Exercise: matching a Debye temperature within a set of crystals of space group P2/m

Among 15 crystals of space group P2/m, we search for one with a Debye temperature of 373.4 K within 20.0 K, calculating each candidate separately with MACE-MPA-0 in MACE. From earlier calculations we already have the volume per atom for every candidate:

| candidate | volume per atom (Å³) |
|---|---|
| NiPtMo2 | 14.53 |
| FeNiS4 | 14.02 |
| Y6ScInN8 | 14.16 |
| LaYCu2O4 | 17.11 |
| Hf2TiWN4 | 10.76 |
| In2NiCu | 18.34 |
| Ba4SnPbO8 | 18.15 |
| NbCrMo2N4 | 9.86 |
| TaWMo2 | 16.37 |
| GeSn3O8 | 11.83 |
| Mg4SiSnO8 | 10.41 |
| YScInN3 | 13.16 |
| Ti3Ta2Ru5 | 15.03 |
| Mg4HfSnO8 | 11.62 |
| Ca4SnPbO8 | 13.93 |

To guide the choice, we use a trend from earlier results for crystals of space group P2/m: those with a larger volume per atom mostly have a lower Debye temperature. A first calculation on LaYCu2O4 returns 343.9 K. As the value falls short of the target, the next candidate should have a smaller volume per atom. This is TaWMo2, at 16.37 Å³, which gives 376.6 K. Since this crystal meets the target, the search is complete after two runs.